## Screening of crystals of space group P6_3/mmc that contain carbon for a target formation energy

The target is a formation energy of -0.5388 eV/atom, with a tolerance of 0.0500 eV/atom, and the candidates are 15 crystals of space group P6_3/mmc that contain carbon. Their formation energy is calculated individually with PBEsol in GPAW. Values of the mean nearest-neighbour distance are available for every candidate from prior calculations. They are given in the table.

| candidate | mean nearest-neighbour distance (Å) |
|---|---|
| Ti2InC | 2.3290 |
| Ti3AlC2 | 2.2177 |
| Nb2SnC | 2.3763 |
| Zr3C2 | 2.2539 |
| InBC | 2.0344 |
| TaV2C2 | 2.0528 |
| Fe3GeC2 | 2.0158 |
| Hf3C2 | 2.2329 |
| Ti2AlC | 2.2864 |
| InC | 2.2127 |
| V2AlC | 2.1837 |
| Nb4AlC3 | 2.2651 |
| Ti2GaC | 2.2732 |
| Zr3AlC2 | 2.3949 |
| AlC | 2.0093 |

Earlier results for crystals of space group P6_3/mmc that contain carbon show that those with a larger mean nearest-neighbour distance mostly have a lower formation energy. This guides the choice of the next candidate.

The first calculation, for AlC, yields a formation energy of 0.4960 eV/atom. Being above the target, the result points to a crystal with a larger mean nearest-neighbour distance. For Ti3AlC2, with 2.2177 Å, the calculation gives -0.8308 eV/atom. By a linear estimate, the target corresponds to a mean nearest-neighbour distance of about 2.1718 Å. The candidate nearest to this, V2AlC at 2.1837 Å, yields -0.5518 eV/atom. The crystal sought has thereby been found, after three runs in total.